Here I determine the pressure at which HgPbS2 (R3m) reaches a density of 8.92 g/cm³, within 0.03 g/cm³, by calculation with PBE+D3(BJ) in ABINIT 10.8.3. For the calculations, I am limited to 0, 1.5, 3, 4.5 and 6 GPa.

A first run at 3 GPa yields 8.76 g/cm³. The result is too low. I know that pressure raises the density, so the next setting is 4.5 GPa. It gives 8.93 g/cm³. That is within tolerance: 4.5 GPa gives 8.93 g/cm³. I made two runs to get here.